**Tuning the in-plane stress of TaWC2 (P4/mmm) by biaxial strain in the (001) plane**

The task is to locate the biaxial strain in the (001) plane for which the in-plane stress of TaWC2 (P4/mmm) equals −16.0 GPa, with a tolerance of 1.0 GPa. All runs use PBEsol in GPAW. Calculations are available only at -1.5, -0.75, +0.75 and +1.5 %, so the question can be answered only for these settings.

Starting at −0.75 %, the calculation returns −7.5 GPa.

As the result is too high and more stretching needs more tensile stress, the search moves to −1.5 %. That run gives −15.7 GPa.

Since the target of −16.0 GPa is met within the tolerance, the search stops here.